# SrTi2SnO6 (P4/mmm): pressure required for a given band gap

Task: find the pressure that brings the band gap of SrTi2SnO6 (P4/mmm) to 1.769 eV (tolerance 0.004 eV). Method: r2SCAN+rVV10, program: VASP. The structures used here are those relaxed with PBEsol. Only the following settings are available for calculation: 0, 2, 4 and 8 GPa.

At 8 GPa, the first run yields 1.681 eV. The first run used a setting at one end of the range, and its value was too low. Only settings on one side remain, so the next run uses 4 GPa. It gives 1.726 eV. A line through the last two points meets the target at about 0.2 GPa. The run at 0 GPa, the nearest setting, yields 1.771 eV. This meets the target 1.769 eV within the tolerance. The search ends, having taken three runs.